### Lattice parameter b of Na9Ga4 (Cmcm) as a function of pressure

For Na9Ga4 (Cmcm), which pressure gives a lattice parameter b of 8.9689 Å, within 0.0200 Å? Each run is an r2SCAN calculation in the unnamed plane-wave code. Runs can be made only at 0, 1, 2 and 3 GPa. Settings in between cannot be run.

Start at 0 GPa. Result: 9.2523 Å. Because pressure usually shortens the lattice parameters and the current value is too high, the next setting to try is 1 GPa. This yields 9.0990 Å.

Draw a straight line through the last two results. It meets the target at roughly 1.8 GPa. Next run: 2 GPa, giving 8.9743 Å. This lies within the tolerance. The search ends.